Calculations at the PBEsol level in the unnamed plane-wave code are used here to find at which biaxial strain in the (001) plane the strain normal to the plane of WSnO5 (Pm) equals 0.60 %, within 0.05 %. Runs are possible only at the following settings: -1.6, -0.8, +0.8 and +1.6 %.

The first run, at -0.8 %, gives 0.27 %. Our value at this stage is too low, and a crystal that is stretched in a plane usually gets thinner across it. The next setting is therefore -1.6 %, with a result of 0.59 %. With this result inside the tolerance, no further runs are needed.